This run series determines the share of Hf replaced by Ti at which the band gap of HfO2 (P4_2/nmc) reaches 3.70 eV, within 0.07 eV. Each run is an SCAN calculation in VASP 6.6.1. The calculations start from structures that had already been relaxed with PBEsol. Only the settings 0, 25, 50, 75 and 100 % are available for runs.

A first calculation is made at 100 %. It returns 2.89 eV. The first run used the setting at one end of the range, and its value is too low. Only settings on one side of it remain. The next run uses 75 %. It gives 2.95 eV. More change in the same direction is needed. The next run uses 25 %. It yields 3.83 eV. One result at 25 % and one at 75 % lie on either side of the target. A run at 50 % falls between these settings. Its result is 3.65 eV. This value, 3.65 eV at 50 %, lies within the tolerance. The search is complete after four runs.